### Screening crystals that contain cadmium by shear modulus

The task is to find which of 9 crystals that contain cadmium has a shear modulus of 26 GPa, to within 1 GPa. We work through the candidates one by one. The calculations use SevenNet-l3i5 in SevenNet 0.13.0. We already have the formation energy for each candidate from earlier calculations. Here they are.

| candidate | formation energy (eV/atom) |
|---|---|
| Mg4CdO5 (I4/mmm) | -2.29 |
| CdAgN (P-6m2) | 0.55 |
| Zn2Cd2SeS3 (P3m1) | -0.67 |
| Zn2Cd3Te5 (R3m) | -0.46 |
| Sr2Cd5Ni5 (P-6m2) | -0.09 |
| Cd7Pd3 (Im-3m) | -0.23 |
| BeCdSeS (Pmm2) | -0.71 |
| Al4CdSnO8 (F-43m) | -2.34 |
| Li4Cd2SnPb (R-3m) | -0.31 |

The choice was guided by earlier results for crystals that contain cadmium. In that group, those with a higher formation energy mostly have a lower shear modulus.

For Zn2Cd2SeS3, the first candidate, we get 17 GPa. Since the result is too low, we look for a lower formation energy. BeCdSeS has -0.71 eV/atom. Its result is 24 GPa. That value is too low. We move to a lower formation energy and take Mg4CdO5, whose formation energy is -2.29 eV/atom. The result is 79 GPa. At this point no candidate is left to try in the expected range. The search rule and the earlier results put the formation energy of the wanted crystal between -2.29 eV/atom and -0.71 eV/atom. The closest we found was BeCdSeS, at 24 GPa. The search ends without a crystal that fits.